For AlSb (zinc blende), we search for the strain along [110] under uniaxial stress that gives a phonon-limited electron mobility at 300 K across the stress of 169.2 cm²/(V s) within 20.0 cm²/(V s). The calculations use PBEsol in Quantum ESPRESSO 7.5. Mobilities combine HSE06 bands (VASP) with GGA electron–phonon couplings (Quantum ESPRESSO). The available settings are -3, -1.5, 0, +1.5 and +3 %, and no others.

The first run, at 0 %, gives 340.7 cm²/(V s). The result exceeds the target, but one run alone does not indicate the direction. A second run at −1.5 % gives 422.3 cm²/(V s). Drawing a straight line through the last two results, we expect the target at about +3.2 %. The nearest setting, +3 %, yields 86.6 cm²/(V s). The last two runs, joined by a straight line, point to about +1.9 %. At +1.5 %, the nearest available setting, the result is 174.4 cm²/(V s). At +1.5 % we reach 174.4 cm²/(V s), close enough to 169.2 cm²/(V s), so the search stops after four runs.

All runs discussed above appear below, listed in the order in which they ran.

```
strain (%)  phonon-limited electron mobility at 300 K across the stress (cm²/(V s))
0                                                                             340.7
−1.5                                                                          422.3
3                                                                              86.6
1.5                                                                           174.4
```